### The search for a specified electron affinity among films with (100) faces

The task is to find, among 14 films with (100) faces, a crystal whose electron affinity is 2.70 eV, with a tolerance of 0.10 eV. Each candidate is calculated in turn using PBE0@PBE in GPAW. Before these calculations, the structures were relaxed with r2SCAN. Each candidate's band gap, known from earlier work of this kind, is given in the table that follows.

```
candidate       crystal structure             film  band gap (eV)
BaCdAsF(100)               P4/nmm            6.6 Å            2.0
InHO2(100)                 Pmn2_1            5.0 Å            3.8
Cd2Sn3O8(100)                C2/m           10.6 Å            4.0
GaB2As3(100)                 Imm2            5.4 Å            1.2
Sr2HfSnO6(100)               I4/m            8.5 Å            5.0
K2HBrO(100)                P2_1/m            6.3 Å            5.5
Si2Sn(100)                  I-4m2  4.1 Å, H-capped            2.8
Al2BAsP2(100)                Imm2            9.2 Å            2.3
Mg5Te3Se2(100)               C2/m           13.7 Å            2.6
SiO2(100)                  C222_1           13.0 Å            4.7
P3N5(100)                    Imm2            5.2 Å            3.9
CsCSN(100)                   Pnma           11.9 Å            5.9
Ga3As2P(100)                I-4m2           10.0 Å            2.1
BaZrO3(100)                I4/mcm           11.9 Å            6.1
```

Earlier results for films with (100) faces show that those with a larger band gap mostly have a smaller electron affinity. This guides the choice of the next candidate. For the first candidate, CsCSN(100), the electron affinity comes out at 0.78 eV. That is too low, so the next candidate is a crystal with a smaller band gap: InHO2(100), whose band gap is 3.8 eV. It gives 3.98 eV. The last two results, taken on a straight line, point to a band gap of about 4.6 eV. We therefore take SiO2(100), whose band gap of 4.7 eV is nearest, and obtain 3.83 eV. Since the value exceeds the target, the next candidate should have a larger band gap. This is K2HBrO(100), at 5.5 eV, which yields 0.65 eV. Assuming a straight line through the last two results gives an estimated band gap of 5.0 eV. Of the candidates still open, Sr2HfSnO6(100), with 5.0 eV, is closest. It gives 2.71 eV. This crystal meets the requirement, and the search is complete.